At what pressure does the mean nearest-neighbour distance of MgTiO3 (R-3) reach 1.876 Å, within 0.001 Å? Calculations with PET-OMAD-S+D3(BJ) in UPET answer this. For this search, the available settings are 0, 3, 6 and 9 GPa. Values in between cannot be calculated.

The search begins at 0 GPa, with a result of 1.889 Å. Our value is too high. Because pressure usually brings the atoms closer together, the search moves toward 6 GPa. That run gives 1.876 Å. Close enough. The target of 1.876 Å is reached, and the search ends after two runs.